Band gap among crystals of three elements

Out of 9 crystals of three elements, which one has a band gap of 2.8 eV (within 0.1 eV)? To find out, we calculated the band gap for the candidates one after the other, using DD-RSH-CAM in VASP 6.6.1. We did not relax the structures in this step. They had already been relaxed with HSE06. To guide the search, the table shows the known mean atomic mass of each candidate.

| candidate | structure | mean atomic mass (u) |
|---|---|---|
| LaAuTe2 | Pnnm | 148 |
| SrCu2O2 | I4_1/amd | 49 |
| LaAuO2 | Pnnm | 92 |
| GaAlN2 | P3m1 | 31 |
| BiVO4 | I4_1/amd | 54 |
| Li6Br3N | P-3m1 | 30 |
| YVO4 | I4_1/amd | 34 |
| NbAlO4 | C2/m | 31 |
| LaAuS2 | Pnnm | 100 |

Our choice was guided by earlier results for crystals of three elements, where those with a higher mean atomic mass mostly have a smaller band gap.

We started with BiVO4, which gives 4.7 eV. The result is too high. LaAuO2, with a mean atomic mass of 92 u, is a candidate with a higher mean atomic mass, and it gives 4.0 eV. This is higher than we want, so we went to LaAuTe2, whose mean atomic mass of 148 u is higher. We get 2.2 eV. This is too low, so next we tried a crystal with a lower mean atomic mass: LaAuS2, whose mean atomic mass is 100 u. It gives 2.8 eV. So this is the crystal we were looking for.